Goal: find the share of Zn replaced by Cd at which the lattice parameter a of ZnS (wurtzite) equals 4.0780 Å to within 0.0200 Å. Method: PBEsol calculations in VASP 6.6.1. The available settings are 0, 33.3, 66.7, 83.3 and 100 %. Values between them cannot be run.

We start at 100 %. The result is 4.1299 Å. The result of the first run, made at the edge of the range of settings, was above the target. This leaves settings on one side only. Of these, 83.3 % is run next, with the result 4.0689 Å. The result meets the target of 4.0780 Å within the tolerance. The search stops here. Exactly 4.0780 Å would lie at about 85.8 %, by interpolation between the runs.